The search looks among 11 crystals that contain scandium for one with a bulk modulus of 184.7 GPa, within 7.0 GPa. Each candidate is calculated in turn with PET-OMAD-S in UPET. For each candidate, the formation energy was calculated earlier. These values appear below.

\begin{tabular}{lrr}
\hline
candidate & structure & formation energy (eV/atom) \\
\hline
CsLuScAsC & P4mm & -0.38 \\
Sc2Ru2SiGe & Pmn2\_1 & -0.85 \\
ScAlN2 & P3m1 & -1.55 \\
ScZr3N4 & Pm-3m & -2.04 \\
ScAl2InSb4 & Pmm2 & -0.14 \\
ScTi2B6 & R-3m & -1.05 \\
ScAlCuAgS4 & I-4 & -0.97 \\
ScAlAg2 & Heusler & -0.36 \\
ScAlGa4N6 & P3m1 & -0.91 \\
Sc5GaP6 & P4/mmm & -1.26 \\
ScTiCN & R3m & -1.39 \\
\hline
\end{tabular}

Earlier results for crystals that contain scandium show that those with a higher formation energy mostly have a lower bulk modulus. This trend guided the choice of candidates.

The search begins with Sc5GaP6, which gives 95.1 GPa. The result is below the target. So the next candidate has a lower formation energy: ScZr3N4, at -2.04 eV/atom. It gives 237.3 GPa. By a linear estimate, the target lies at a formation energy of about -1.75 eV/atom. The nearest candidate left is ScAlN2 (-1.55 eV/atom). It gives 160.9 GPa. Of the values computed in three runs, the one for ScAlN2 (160.9 GPa) came closest. By those results and the search rule, the wanted crystal should have a formation energy between -2.04 eV/atom and -1.55 eV/atom. No untried candidate falls there, so the search ends without a result.